Calculations with PET-MAD-S 1.6 in UPET 0.3.1 are used to identify, among 10 crystals of space group P4/mmm, a crystal with a mean nearest-neighbour distance of 2.36 Å, within 0.03 Å. Candidates are taken one at a time. The mean atomic mass of each candidate is already known and is listed below.

| candidate | mean atomic mass (u) |
|---|---|
| ScHfRu2 | 106.40 |
| Cr2MoO9 | 28.66 |
| Cs2AuSbBr6 | 106.40 |
| BaCaZr2O6 | 45.59 |
| BaCaTi2O6 | 36.91 |
| BaAgO2 | 69.30 |
| Sr6SnPbO2 | 88.36 |
| ZrHfC2 | 73.43 |
| K2PtBr4 | 84.70 |
| RbAlF4 | 31.41 |

Earlier results for crystals of space group P4/mmm show that a higher mean atomic mass mostly goes with a larger mean nearest-neighbour distance. This tendency guided the choice of candidates.

The first candidate is K2PtBr4, with a calculated mean nearest-neighbour distance of 2.72 Å.

The result lies above the target, so BaCaZr2O6, whose mean atomic mass is lower at 45.59 u, is calculated next. It yields 2.23 Å.

The value falls short of the target. The next candidate therefore has a higher mean atomic mass: BaAgO2, at 69.30 u, which gives 2.31 Å.

Since the result is too low, ZrHfC2 is chosen next for its higher mean atomic mass of 73.43 u. Its calculated value is 2.34 Å.

This crystal is therefore the one sought.